There are 11 crystals that contain barium to choose from. We look for one with a formation energy of -2.54 eV/atom, within 0.08 eV/atom, calculating one candidate at a time with LDA in VASP.

The candidates and their known mean atomic masses appear in the table.

| candidate | structure | mean atomic mass (u) |
|---|---|---|
| Ba2ZrSnO6 | Fm-3m | 58 |
| Ba6Na2BiSbO12 | R-3 | 63 |
| Ba2Pt3O8 | R-3m | 76 |
| Ba2Sn2Te3Se3 | Cm | 113 |
| Ba3TiO5 | I4/mcm | 60 |
| Ba2ZrPdO6 | Fm-3m | 57 |
| Ba4Zr3SnO12 | Im-3m | 57 |
| BaSrZrTiO6 | Pmmm | 46 |
| KBaTi2O6 | P4/mmm | 37 |
| BaSrZr2O6 | Amm2 | 50 |
| Ba2LaFe3O9 | P-3m1 | 48 |

Among crystals that contain barium, a higher mean atomic mass has mostly gone with a higher formation energy in earlier results. The search uses this to choose among the candidates.

The search starts with Ba2Pt3O8. The result is -1.60 eV/atom.

The next candidate, Ba4Zr3SnO12, has a lower mean atomic mass of 57 u, since the last result was too high. It gives -3.44 eV/atom.

Through the two latest results we draw a straight line, which meets the target near a mean atomic mass of 66 u. We take Ba6Na2BiSbO12, with 63 u, and obtain -2.52 eV/atom.

The tolerance is satisfied. The search ends with this crystal.